## ZrTi2 (P-6m2): share of Ti replaced by Nb required for a target lattice parameter a

Calculations with PBEsol in Quantum ESPRESSO serve to find the share of Ti replaced by Nb at which the lattice parameter a of ZrTi2 (P-6m2) equals 4.780 Å within 0.010 Å. Runs could be performed at 0, 25, 50, 75 and 100 % and at no other settings.

Starting at 25 %, the result is 4.727 Å.

Since the value is too low and one run leaves the direction open, the next run is at 0 %, giving 4.675 Å.

A straight line through the last two runs reaches the target at about 50 %. The nearest available setting, 50 %, gives 4.774 Å.

The result meets the target of 4.780 Å within the tolerance, so the search stops here.